The aim is to find, among 8 crystals of space group I-4, one with a maximum zone-centre phonon frequency without LO shift of 935 cm⁻¹, within 6 cm⁻¹. Candidates are calculated one after another with LDA in SIESTA. The table below gives the mean nearest-neighbour distance of every candidate, taken from earlier calculations.

| candidate | mean nearest-neighbour distance (Å) |
|---|---|
| Cu2ZnSnS4 | 2.282 |
| LiAl2AgSe4 | 2.429 |
| In2AgAuS4 | 2.472 |
| LiAl2AgTe4 | 2.639 |
| In2CuAgS4 | 2.342 |
| Zn2SiSnP4 | 2.308 |
| ZnIn2Te4 | 2.675 |
| BaSrW2O8 | 1.924 |

Earlier results for crystals of space group I-4 show that those with a larger mean nearest-neighbour distance mostly have a lower maximum zone-centre phonon frequency without LO shift. This guides the choice of the next candidate.

For a start, In2CuAgS4 is taken. Its maximum zone-centre phonon frequency without LO shift is 329 cm⁻¹.

Too low. The search moves to a smaller mean nearest-neighbour distance and takes BaSrW2O8 (1.924 Å). Its result is 935 cm⁻¹.

That matches the target of 935 cm⁻¹, so this is the crystal sought. The search stops here.